## Screening of crystals of space group P-3m1 by elastic constant C12

This section looks for an elastic constant C12 of 49.7 GPa, to within 3.0 GPa, among 11 crystals of space group P-3m1. The elastic constant C12 of each candidate is computed separately with PET-OMat-S in UPET. The mean nearest-neighbour distance of each candidate, known from earlier calculations, is listed below.

| candidate | mean nearest-neighbour distance (Å) |
|---|---|
| Cd3SeS2 | 2.780 |
| TiPdTe4 | 2.752 |
| Ga2FeF9 | 1.917 |
| AgPtSn2 | 2.777 |
| Ti3NiRh2 | 2.637 |
| AlGa2N3 | 2.092 |
| ZrV2N3 | 2.125 |
| TiNb3Al2Cu6 | 2.630 |
| In3Ag5 | 2.967 |
| Al6Co3AgIr2 | 2.539 |
| CoAuSn2 | 2.641 |

Among crystals of space group P-3m1, a larger mean nearest-neighbour distance has mostly gone with a lower elastic constant C12 in earlier results, and the search uses this as a guide.

Starting with Al6Co3AgIr2, the result is 127.9 GPa. Above the target, the search moves to a larger mean nearest-neighbour distance and takes In3Ag5 (2.967 Å). This gives 50.5 GPa. This crystal satisfies the tolerance and is the one looked for, and the search concludes after two runs.